To find which of 17 crystals of three elements has a minimum direct gap within 0.20 eV of 4.80 eV, I calculated the candidates in turn with HSE06, using VASP 6.6.1. Earlier calculations give the mean nearest-neighbour distance for each candidate, as follows:

| candidate | structure | mean nearest-neighbour distance (Å) |
|---|---|---|
| KTaO3 | R-3 | 2.080 |
| ScGa3N4 | P-43m | 1.979 |
| Li6NCl3 | P-3m1 | 2.257 |
| BaBiO3 | R-3 | 2.250 |
| ScAlO3 | R3c | 1.910 |
| CuInS2 | R-3m | 2.262 |
| ScBN2 | P3m1 | 1.688 |
| LiAsSe2 | R3m | 2.704 |
| AgGaS2 | P-4m2 | 2.364 |
| MgZnSe2 | I-42d | 2.499 |
| Ba2SnO4 | I4/mmm | 2.229 |
| GaBN2 | P-4m2 | 1.702 |
| CaSiO3 | cubic perovskite | 1.933 |
| GaAuS2 | R-3m | 2.331 |
| NaBeBi | P6_3/mmc | 2.772 |
| CsNO3 | R3m | 1.634 |
| Al2GeSe | I-42d | 2.462 |

Among crystals of three elements, a larger mean nearest-neighbour distance has mostly gone with a smaller minimum direct gap in earlier results. I let that steer which candidate to try. The first crystal I calculated was ScAlO3, which gave 6.81 eV. That was too high. I tried CuInS2 next, with a mean nearest-neighbour distance of 2.262 Å, which is larger, and found 2.39 eV. The last two points, on a straight line, suggest a mean nearest-neighbour distance of about 2.070 Å. Among those left, KTaO3 is nearest with 2.080 Å. It came out at 6.25 eV. From a linear estimate based on the last two results, the target should be near a mean nearest-neighbour distance of 2.148 Å. The closest remaining candidate is Ba2SnO4, at 2.229 Å, which gave 4.79 eV. So this is the crystal I was looking for, and I stopped after four runs.